Using PBE+D4 in CP2K, I calculate the effective electron mass of 11 crystals that contain nitrogen one by one until one comes to 3.89 mₑ, within 0.01 mₑ.

The table below lists the band gap of each candidate, taken from earlier calculations.

```json
[
  {"candidate": "B4PN3", "structure": "Imm2", "band gap (eV)": 0.6},
  {"candidate": "B3PN2", "structure": "Amm2", "band gap (eV)": 0.7},
  {"candidate": "Ca3SbN", "structure": "Pm-3m", "band gap (eV)": 0.3},
  {"candidate": "GaB2SbN2", "structure": "Cm", "band gap (eV)": 0.3},
  {"candidate": "Al4As2PN", "structure": "I-4", "band gap (eV)": 0.9},
  {"candidate": "Ba6Bi2PN", "structure": "P-3m1", "band gap (eV)": 0.3},
  {"candidate": "Al2PN", "structure": "Pmc2_1", "band gap (eV)": 0.6},
  {"candidate": "Ba6Bi2PN", "structure": "P-6m2", "band gap (eV)": 0.3},
  {"candidate": "ZnSiN2", "structure": "R3m", "band gap (eV)": 0.9},
  {"candidate": "SrZnNF", "structure": "P4/nmm", "band gap (eV)": 1.3},
  {"candidate": "Ba2H3NO6", "structure": "P-62m", "band gap (eV)": 2.7}
]
```

I choose the candidates using a trend from earlier results: among crystals that contain nitrogen, the effective electron mass is mostly larger where the band gap is larger.

1. For Ba6Bi2PN (P-3m1), the first candidate, I get an effective electron mass of 0.20 mₑ.
2. Too low. The next candidate should have a larger band gap, so I pick Ba2H3NO6 (2.7 eV), which gives 3.89 mₑ.

It matches the target of 3.89 mₑ within the tolerance, so this is the crystal I was looking for.